Which of 12 crystals of three elements has a density of 8.08 g/cm³, to within 0.10 g/cm³? To answer this, candidates are calculated one after another with r2SCAN+rVV10 in VASP 6.6.1.

The following table gives the known mean atomic mass for every candidate.

```
candidate	structure	mean atomic mass (u)
V2FeMo	Heusler	63.42
TaInSe2	P-6m2	113.43
Mg2Sc6C	Fm-3m	36.71
Mg4HfN4	P-43m	36.86
Ge2CO2	I-4m2	37.85
Mo2PS2	R-3m	57.40
GaIn3Sb4	Pmm2	112.65
Si2Ge11Sn3	Pm	75.70
GaInSe2	P-6m2	85.62
BSbN2	P-62m	40.15
WMo3Se8	Imm2	91.95
ScHfAl	P4/nmm	83.48
```

Since earlier results for crystals of three elements show a higher density mostly where the mean atomic mass is higher, the candidates are chosen with this in view.

The first candidate is Mg2Sc6C, with a calculated density of 2.80 g/cm³. Since the result is too low, the search moves to a higher mean atomic mass. The candidate GaIn3Sb4, whose mean atomic mass is 112.65 u, gives 5.65 g/cm³. As the result falls short of the target, the next candidate should have a higher mean atomic mass. TaInSe2, at 113.43 u, is chosen and yields 8.03 g/cm³. This result matches the target within the tolerance, so the crystal is the one being looked for. The search required three runs.